To find the biaxial strain in the (001) plane at which the band gap of Sr2ZrHfO6 (P2_1/c) comes to 3.67 eV (within 0.01 eV), I ran LDA calculations in SIESTA 5.4.2. All calculations start from structures already relaxed with r2SCAN. Settings other than 0, +0.8, +1.6 and +2.4 % could not be run, so only those values are covered.

Starting at 0 %, the result is 3.73 eV. With the first run at the end of the range already too high, the search could only move one way. Running +0.8 % gave 3.67 eV. With that, the target is met within tolerance and no further runs are needed.